### Locating a crystal with a set electron affinity among sheets that contain chlorine

Task: find which of 8 sheets that contain chlorine has an electron affinity of 3.6 eV, within 0.1 eV. The electron affinity is calculated for one candidate at a time with PBE in ABINIT. Prior to these calculations, all structures had been relaxed with PBEsol.

For each candidate, the band gap from earlier calculations is as follows.

```
candidate  band gap (eV)
ZnCdCl4             4.20
BiSbCl6             2.88
CaCdCl4             4.22
KBiCl4              2.76
CdHgCl4             2.82
MnCdCl4             1.97
AgBiCl4             1.71
MgCdCl4             4.32
```

Earlier results for sheets that contain chlorine show that those with a larger band gap mostly have a smaller electron affinity. This guides the choice of candidates.

MnCdCl4 is calculated first and gives 4.3 eV. The result is too high. BiSbCl6, with a larger band gap (2.88 eV), follows and gives 4.2 eV. The value exceeds the target. Next is ZnCdCl4, which has a larger band gap (4.20 eV). Result: 3.6 eV. ZnCdCl4 meets the target with 3.6 eV, after three runs.